**Biaxial strain in its plane needed for a chosen film height in Zr2P2BrCl (single layer)**

This search finds the biaxial strain in its plane for which the film height of Zr2P2BrCl (single layer) equals 7.45 Å within 0.01 Å. Calculations: PBEsol, GPAW. We can only run the calculations at -2, -1, 0, +1 and +2 %.

We start at 0 %. The result is 7.39 Å.
The result is below the target. A single run cannot tell the direction, so the next one is at -1 %. It gives 7.45 Å.
This is within the tolerance, so the search ends.